For SrAgOF (P4/nmm), we seek the pressure that brings the lattice parameter a to 3.6815 Å, allowing a deviation of 0.0040 Å. The values come from SIESTA 5.4.2 calculations with WC. Calculations are available at 0, 2, 4 and 8 GPa and at no other settings.

The search opens with a run at 0 GPa, which gives 3.7706 Å. The value so far is too high. Since pressure usually shortens the lattice parameters, the next setting is 2 GPa, which gives 3.7440 Å. A linear estimate from the last two results puts the target near 6.7 GPa. The closest setting that can be used is 8 GPa, where the result is 3.6826 Å. That is close enough to the target of 3.6815 Å, so no further run is needed.